Among films with (11-20) faces: finding a crystal with a given ionisation energy

Among 14 films with (11-20) faces, we looked for one with an ionisation energy of 6.78 eV, within 0.10 eV. The ionisation energy was calculated with LDA in CP2K, candidate by candidate. We did not relax the structures here. That had been done earlier with PBE.

Earlier calculations gave the band gap of each candidate. The table lists them.

```
candidate           crystal structure              film  band gap (eV)
MgZnO2(11-20)                    R-3m             9.1 Å          0.919
Zn5Te2Se2S(11-20)                 R3m             4.1 Å          2.477
Al2Ga2PN3(11-20)                 P3m1             8.3 Å          0.736
YAlO3(11-20)                     R-3c            10.6 Å          3.867
ScZnInO4(11-20)                   R3m             5.2 Å          1.519
AlIn2AsP2(11-20)                 P3m1             8.3 Å          1.306
ScInCdO4(11-20)                   R3m             5.2 Å          1.174
ZnCd2Hg2Te5(11-20)                R3m             9.3 Å          1.058
MgZnSe2(11-20)                    R3m             4.1 Å          2.657
Al2Ga2InSb5(11-20)                R3m             8.9 Å          0.736
CaAl2SiPb(11-20)                 P3m1             4.3 Å          0.765
YAlN2(11-20)                      R3m             6.8 Å          1.386
Ge(11-20)                         R-3  12.5 Å, H-capped          0.245
K2Pb2SbP(11-20)                  P3m1             8.9 Å          0.380
```

For films with (11-20) faces, earlier data linked band gap and ionisation energy. A larger band gap mostly came with a higher ionisation energy. That guided which candidate we tried.

The first candidate was ScZnInO4(11-20). Its ionisation energy came out as 5.76 eV.

Below the target. A crystal with a larger band gap was needed. We took MgZnSe2(11-20) (2.657 eV), which gave 6.25 eV.

That was too low. So a crystal with a larger band gap came next: YAlO3(11-20), with 3.867 eV. It gave 6.84 eV.

This crystal met the target of 6.78 eV. The search ended.